## Searching crystals of space group Immm for a target shear modulus

Which of 12 crystals of space group Immm has a shear modulus of 61.11 GPa, within 4.00 GPa? We calculate the shear modulus one candidate at a time with PET-OMat-S in UPET. Below is the mean nearest-neighbour distance of each candidate, as found in earlier calculations.

```
candidate,mean nearest-neighbour distance (Å)
ScMn2S3,2.5768
Mn3Fe6Si2Ge,2.4095
CoNi4Si10,2.3247
TiTaSi2,2.5867
Pt4Ru,2.7337
Sn3Se2S,2.9657
YSc2N3,2.2796
Co2Cu3,2.4359
NbCr4N5,2.0529
Ni3Ru2Si10,2.3685
ZrNbB4,2.0369
InCuAu2Sn2,2.8213
```

Earlier results for crystals of space group Immm show that those with a larger mean nearest-neighbour distance mostly have a lower shear modulus, which helps choose where to look next. We start with InCuAu2Sn2, which gives a shear modulus of 11.25 GPa. Below the target. ScMn2S3 has a smaller mean nearest-neighbour distance, 2.5768 Å, and gives 44.45 GPa. The linear estimate from the last two results is a mean nearest-neighbour distance of about 2.4541 Å. We take Co2Cu3, at 2.4359 Å the nearest one left, and get 60.83 GPa. That matches the target of 61.11 GPa, and the search ends after three runs.